# Selection of a crystal by ionisation energy from single layers

This search runs through 13 single layers one at a time, calculating the ionisation energy with PBE in VASP 6.6.1, until one gives 6.28 eV within 0.08 eV. Before these calculations, all structures had been relaxed with PBEsol.

Known values of the band gap, from previous calculations, for all candidates:

```
candidate	band gap (eV)
CrClO	0.783
CdSnSb2S6	0.843
BiSbTeSeS	1.033
GeP	1.658
GaInS2	2.140
W2MoO6	1.240
PbI2	2.534
PtSnSe2S2	0.759
CdGeCl6	2.732
Hf4Se3S5	0.690
Zr2HfSeS5	0.973
ZnSeO4	1.736
Zr2Se3S	0.858
```

Among single layers, a larger band gap has mostly gone with a higher ionisation energy in earlier results. The search uses this as a guide.

For BiSbTeSeS, the first candidate, the ionisation energy is 5.73 eV.

The value is too low. The candidate GeP has a larger band gap, 1.658 eV, and its result is 5.60 eV.

Contrary to the rule of thumb, GeP lies further from the target. Factors other than the band gap play a part. The search goes on. Since the value is below the target, the search moves to a larger band gap. PbI2, at 2.534 eV, yields 6.29 eV.

This matches 6.28 eV within the tolerance. The search ends here.